The objective is to find, among 11 crystals that contain potassium, a crystal whose minimum direct gap is 2.5 eV within 0.1 eV. Each candidate is calculated separately with rSCAN in VASP 6.6.1. The crystal structures used here had previously been relaxed with PBE.

For all candidates, the mean atomic mass is available in advance, as given in the following table.

```
candidate      structure  mean atomic mass (u)
RbKMn2F6           Fm-3m                  34.8
KNaTa2O6          P4/mmm                  52.0
K2NaNb3Se9          P3m1                  72.7
KAlH4              I-4m2                  11.7
K2Te        antifluorite                  68.6
RbKCd2F6           Fm-3m                  46.3
K2NaNb3O9           P3m1                  34.9
KNaNbVO6            Pmmm                  30.2
KNaNbSbO6           Pmmm                  37.3
KLiH2O2             Amm2                  13.3
KSrVO4              Pnma                  34.5
```

Within crystals that contain potassium, earlier results show a smaller minimum direct gap for most of those with a higher mean atomic mass. This serves as a guide in choosing among the candidates.

1. Starting with RbKMn2F6, the calculation yields a minimum direct gap of 3.7 eV.
2. With the result too high, a candidate with a higher mean atomic mass is selected, namely KNaTa2O6 at 52.0 u. It yields 2.7 eV.
3. The result lies above the target, so K2Te is taken next because of its higher mean atomic mass of 68.6 u. It gives 2.5 eV.

This is the crystal in question, and no further candidates are examined.